Out of 12 aluminium vacancies, we wanted the one whose defect formation energy is 3.449 eV, give or take 0.400 eV. Each candidate was calculated in turn with SevenNet-l3i5, using SevenNet 0.13.0. Here is the outward shift of the neighbours of each candidate, taken from earlier calculations:

| candidate | crystal structure | defect | mean outward shift of neighbours (Å) |
|---|---|---|---|
| Sc2AlGaO6 | R3 | Al vacancy, cell of 39 atoms | 0.2 |
| AlGaO3 | R3c | Al vacancy, cell of 39 atoms | 0.2 |
| Al6NiRu | P-6m2 | Al vacancy (next to 3 Ru), cell of 31 atoms | 0.0 |
| Al2In2As3P | R3m | Al vacancy (next to 1 As and 3 P), cell of 31 atoms | -0.5 |
| Al2CdS4 | spinel | Al vacancy, cell of 27 atoms | 0.2 |
| AlMo3 | Pm-3n | Al vacancy, cell of 31 atoms | -0.1 |
| Al3Sb2As | P3m1 | Al vacancy (site 3 of 6), cell of 47 atoms | -0.3 |
| GaAlAs2 | Cm | Al vacancy (site 2 of 3), cell of 23 atoms | -0.2 |
| AlGa3P4 | P-4m2 | Al vacancy, cell of 31 atoms | -0.2 |
| AlAs | NiAs type | Al vacancy, cell of 71 atoms | 0.1 |
| Al4As3P | Pmm2 | Al vacancy (next to 4 As), −2.4% biaxial strain in the (001) plane, cell of 31 atoms | -0.3 |
| Sc3Al4GaN8 | Cm | Al vacancy (site 1 of 4), cell of 31 atoms | 0.5 |

The choice is guided by earlier results for aluminium vacancies: in those, a larger outward shift of the neighbours mostly came with a higher defect formation energy. The search begins with the Al vacancy in Al2In2As3P. Its defect formation energy is 2.777 eV. This is less than the target, which points toward a larger outward shift of the neighbours. The Al vacancy in Al3Sb2As, with -0.3 Å, gives 1.545 eV. This time the rule of thumb failed: the Al vacancy in Al3Sb2As ended up further from the target. Clearly there is more to it than the outward shift of the neighbours, but the search continues. Since the value falls short, the next candidate is the Al vacancy in AlGa3P4, whose outward shift of the neighbours of -0.2 Å is larger. The result is 3.649 eV. That is close enough to 3.449 eV, so the search stops with this crystal.